**Finding a wanted transverse speed of sound among crystals of three elements**

My question here is which of 10 crystals of three elements reaches a transverse speed of sound of 3.2 km/s, with a tolerance of 0.1 km/s. I answered it by calculating candidates one after another with vdW-DF-C09 in SIESTA. To guide the search, I use the mean atomic mass, which is known for all candidates and given below.

```json
[
  {"candidate": "HfPtSi", "structure": "half-Heusler", "mean atomic mass (u)": 134},
  {"candidate": "GaBP2", "structure": "R3m", "mean atomic mass (u)": 36},
  {"candidate": "GePb3C2", "structure": "Imm2", "mean atomic mass (u)": 120},
  {"candidate": "ZnCuO2", "structure": "P4/mmm", "mean atomic mass (u)": 40},
  {"candidate": "Zn3CuO4", "structure": "Pm-3m", "mean atomic mass (u)": 40},
  {"candidate": "LaScO3", "structure": "P-6m2", "mean atomic mass (u)": 46},
  {"candidate": "Ba3Al2Pb2", "structure": "Immm", "mean atomic mass (u)": 126},
  {"candidate": "Ti3NbN4", "structure": "Pm-3m", "mean atomic mass (u)": 37},
  {"candidate": "Li2SiTe3", "structure": "Imm2", "mean atomic mass (u)": 71},
  {"candidate": "LiGaGe", "structure": "half-Heusler", "mean atomic mass (u)": 50}
]
```

Earlier results for crystals of three elements show that those with a higher mean atomic mass mostly have a lower transverse speed of sound. I use this to guide the choice of the next candidate.

I began with Ti3NbN4, for which the transverse speed of sound comes out as 5.7 km/s. The result is above the target. Moving to a higher mean atomic mass, I took GePb3C2, at 120 u, which gives 1.8 km/s. The result is below the target. Moving to a lower mean atomic mass, I took Li2SiTe3, at 71 u, which gives 1.6 km/s. Against the tendency I had assumed, Li2SiTe3 moves the value away from the target. This shows that the mean atomic mass does not determine everything. The search continues. Since the value falls short of the target, the next candidate should have a lower mean atomic mass. I chose ZnCuO2 (40 u) and obtained 3.2 km/s. This is the crystal I was looking for, so the search ends here, after four runs.